The volume per atom of ZrTaWC3 (P-3m1) as a function of strain along [1-100] under uniaxial stress

At which strain along [1-100] under uniaxial stress does the volume per atom of ZrTaWC3 (P-3m1) reach 11.07 Å³, within 0.01 Å³? This is answered by calculations with PBEsol in GPAW. Calculations are available only at the following settings: -2.4, -1.6, -0.8 and 0 %.

Starting at −1.6 %, the calculation gives 11.11 Å³. So far the value is too high. It is known that stretching a crystal usually gives it more volume. The search therefore moves to −2.4 %, with the result 11.07 Å³. Since this value is within the tolerance, no further run is needed. In total, the search took two runs.